Finding the share of In replaced by Ga that gives In2AsP (Pmn2_1) the wanted estimated Vickers hardness

I want to find the share of In replaced by Ga at which In2AsP (Pmn2_1) has an estimated Vickers hardness of 6.08 GPa, to within 0.20 GPa. The runs use r2SCAN in the unnamed code. Runs are possible only at the following settings: 0, 25, 50, 75 and 100 %.

At 75 % the result is 6.78 GPa.

Too high so far. Since a single run gives no direction, a second one follows at 50 %, with 5.96 GPa.

The result is within the tolerance, so no further runs are needed. The search took two runs in total.

Interpolated between the runs, 6.08 GPa exactly corresponds to roughly 53.7 %.